The task is to find, among 13 crystals of space group Pmn2_1, a crystal whose minimum direct gap is 2.709 eV within 0.060 eV. I run r2SCAN+D3(BJ) in VASP for one candidate after another.

Here is the volume per atom of each candidate, as known from previous calculations.

```
candidate  volume per atom (Å³)
Bi2Se2ICl                 30.76
SiCN2                      8.86
CdSe4S                    31.83
Bi2S2ICl                  28.37
W2SeS3                    18.62
Sb4Se3S3                  26.09
AlInAs2                   25.11
GaAlAs2                   22.51
Bi2IClO2                  22.82
In2TeSe                   32.86
BiSbS2I2                  30.58
AlSbAs2                   27.65
SnO                       19.20
```

For crystals of space group Pmn2_1, a larger volume per atom has mostly gone with a smaller minimum direct gap in earlier results, and this guides my choice.

Starting with SnO, I find 2.356 eV. Too low. The next candidate should have a smaller volume per atom, so I pick W2SeS3 (18.62 Å³), which gives 1.615 eV. The rule of thumb fails for W2SeS3, whose result moved away from the target. Clearly volume per atom does not decide everything. I continue. Since the value is too low, I move to SiCN2, whose volume per atom is smaller at 8.86 Å³. The result is 2.712 eV. So this crystal is the one I wanted, and I stop here.